Mean nearest-neighbour distance among crystals of four elements

Among 14 crystals of four elements, one is sought whose mean nearest-neighbour distance equals 2.690 Å to within 0.030 Å. Candidates are calculated in turn with PBEsol, using VASP. As a guide, the table below gives the mean atomic mass, which is known for every candidate:

\begin{tabular}{lrr}
\hline
candidate & structure & mean atomic mass (u) \\
\hline
MgZn2TeSe2 & Cmc2\_1 & 73 \\
AlGa2In2As5 & C2 & 77 \\
LiCo2CuO8 & Immm & 26 \\
Ga2In2AsP3 & Pm & 67 \\
GaIn3Te3S & P1 & 104 \\
Al3GaSbAs3 & Ima2 & 62 \\
PdIr2RuGe4 & Pm & 110 \\
Rb2Sn2Pb2O7 & P-3 & 72 \\
ScAl4InN6 & P3m1 & 29 \\
NbWSi3Ge & Amm2 & 72 \\
Zr2HfTiN2 & Amm2 & 73 \\
Hg4Te2SeS & R3m & 146 \\
Ba2VPN4 & P4mm & 52 \\
Hf2WMo2C5 & R-3m & 79 \\
\hline
\end{tabular}

Earlier results for crystals of four elements show that those with a higher mean atomic mass mostly have a larger mean nearest-neighbour distance. This guides the choice of candidates.

The first calculation concerns ScAl4InN6, and the result is 1.923 Å.

This is too low, so a crystal with a higher mean atomic mass is taken next: PdIr2RuGe4, whose mean atomic mass is 110 u. It gives 2.474 Å.

A straight line through the preceding two results points to a mean atomic mass of about 142 u. The candidate nearest this value is Hg4Te2SeS (146 u), for which 2.673 Å is obtained.

Since this result is within the tolerance, the crystal in question is the one looked for.